### Finding the thickness of a film with (001) faces that gives TiO2 (Pnma) a target electron affinity

The goal is an electron affinity of 3.979 eV, within 0.006 eV, for TiO2 (Pnma), and the setting we vary is the thickness of a film with (001) faces. All runs use PBEsol in GPAW. Runs are only possible at the following settings: 4.5, 9, 13.5 and 18 Å.

A first run at 9 Å comes out at 4.004 eV. This is too high, and a single run does not tell us which way to go, so a second run is made at 13.5 Å. It gives 3.978 eV. That is close enough to the target of 3.979 eV, and no further runs are needed.